The question here is which of 10 crystals of space group P-4m2 has a maximum zone-centre phonon frequency without LO shift of 524 cm⁻¹, to within 20 cm⁻¹. I calculated the maximum zone-centre phonon frequency without LO shift of the candidates one after another with SevenNet-0, using SevenNet.

The table below gives the known mean atomic mass of every candidate.

| candidate | mean atomic mass (u) |
|---|---|
| FeCo3Ni3Pd | 64 |
| Al2Ga4As3P3 | 54 |
| RbInCuN2 | 58 |
| ScGaCdC2 | 50 |
| GaBP2 | 36 |
| Mg2CuAgAs2 | 62 |
| NbBiO4 | 61 |
| In6AsP5 | 77 |
| TiSiC2 | 25 |
| HfGeO4 | 53 |

Among crystals of space group P-4m2, a higher mean atomic mass has in earlier calculations mostly gone together with a lower maximum zone-centre phonon frequency without LO shift, and I relied on this to choose the next candidate. I began with GaBP2 and found a maximum zone-centre phonon frequency without LO shift of 563 cm⁻¹. That is too high. Moving to a higher mean atomic mass, I calculated ScGaCdC2, whose mean atomic mass is 50 u, and found 529 cm⁻¹. This agrees with 524 cm⁻¹ within the tolerance, so no further candidates needed to be examined.